This search targets a band gap of 3.531 eV, within 0.100 eV, among 12 crystals of space group Cc. Each candidate is calculated separately with PBE in VASP.

The candidates and their formation energy, as obtained in earlier calculations, are:

```
candidate   formation energy (eV/atom)
Mg2HfGeO6                       -2.540
Ga3AsP2                         -0.394
TiMoN2                          -0.990
Lu4NbGaO10                      -3.149
NbSbO5                          -1.995
NbAsO5                          -1.818
NbBiO5                          -1.685
AlGaInN3                        -0.582
YMg2VO6                         -2.709
YMg2PO6                         -2.563
HfCO4                           -2.173
SiGeSnS6                        -0.385
```

Guided by earlier results for crystals of space group Cc, in which the band gap is mostly smaller where the formation energy is higher, the search proceeds accordingly.

For TiMoN2, the first candidate, the band gap comes out as 0.000 eV. The value is too low. Next comes YMg2VO6, with a lower formation energy of -2.709 eV/atom, giving 2.206 eV. Too low: the next candidate needs a lower formation energy. Lu4NbGaO10, at -3.149 eV/atom, yields 3.536 eV. After three runs, this crystal is identified as the one sought.